On the pressure required for a prescribed mean nearest-neighbour distance of Ni2SbAs (P-6m2)

The question addressed here is at which pressure the mean nearest-neighbour distance of Ni2SbAs (P-6m2) reaches 2.4685 Å, within 0.0020 Å. It is answered by PBE calculations in GPAW. The available runs are restricted to 0, 2, 4 and 8 GPa, and no intermediate settings can be computed.

The search begins at 8 GPa, where the value is 2.4484 Å. The current value is too low. It is known that pressure usually brings the atoms closer together. The search therefore moves to 2 GPa, which yields 2.4813 Å.

From a linear estimate based on the last two runs, the target lies at about 4.3 GPa. The next run is therefore made at 4 GPa, the nearest available setting, and gives 2.4696 Å. The result is within the tolerance, so the search is complete after three runs.

The runs described above are listed below in the order in which they were performed.

```
pressure (GPa)	mean nearest-neighbour distance (Å)
8	2.4484
2	2.4813
4	2.4696
```